Aim: find the share of Cd replaced by Sr at which CdF2 (fluorite) has a volume per atom of 15.19 Å³ (tolerance 0.10 Å³). Method: PBEsol, run in VASP 6.6.1. Calculations are limited to the settings 0, 25, 50, 75 and 100 %.

Began at 0 % and got 13.09 Å³. A value below the target at the end of the range leaves only one direction open. The run with 50 % comes next and gives 14.50 Å³. The last two runs, joined by a straight line, meet the target at roughly 74 %. Using 75 %, the nearest available, gives 15.23 Å³. 15.23 Å³ at 75 % meets the target of 15.19 Å³. Done in three runs.